We ask at which biaxial strain in the (001) plane the maximum zone-centre phonon frequency without LO shift of MgO2 (Pa-3) reaches 881 cm⁻¹, within 2 cm⁻¹. optB88-vdW calculations in VASP answer this. Calculations are available only at -4.5, -3, -1.5 and 0 %.

The first run, at −1.5 %, gives 863 cm⁻¹. This is too low. One run does not show which way to go. A second run at −4.5 % gives 882 cm⁻¹. This value is close enough to 881 cm⁻¹. The search is complete after two runs.